At which strain along [100] under uniaxial stress does the transverse strain of Ti2WMoSi4 (Pmm2) come to 0.40 %, within 0.04 %? We answer this with PET-OMAD-S calculations in UPET. The settings we can compute are limited to -1, -0.5, +0.5 and +1 %.

The first run, at +1 %, gives -0.43 %. So far the result is too low. We know that a crystal that is stretched in one direction usually shrinks across it, and that points the search toward +0.5 %. The run with +0.5 % gave -0.24 %.

The linear estimate from the last two runs is about -1.18 %. The nearest setting we can use is -1 %, and it gives 0.38 %. This is close enough to the target of 0.40 %, and the search ends after three runs.

To keep things easy to follow, all runs are collected below in the order they were done.

| strain (%) | transverse strain (%) |
|---|---|
| 1 | -0.43 |
| 0.5 | -0.24 |
| -1 | 0.38 |